# Which thickness of a film with (110) faces brings CdS (zinc blende) to the target minimum direct gap?

At which thickness of a film with (110) faces does the minimum direct gap of CdS (zinc blende) come to 1.503 eV, within 0.040 eV? We answer this with PW91 calculations in GPAW 26.7.0. We took structures that had already been relaxed with PBE. We can only run the calculation at 4.2, 8.4, 12.6 and 16.8 Å.

The first run, at 4.2 Å, gives 2.249 eV. A first run at the outermost setting gave a value that was too high. The only way to go from there is toward the other end, so we tried 8.4 Å next and got 1.671 eV. That moved in the right direction, though not far enough. The next run is at 12.6 Å, further on, and gives 1.476 eV. That is inside the tolerance for a target of 1.503 eV, so we stop after three runs.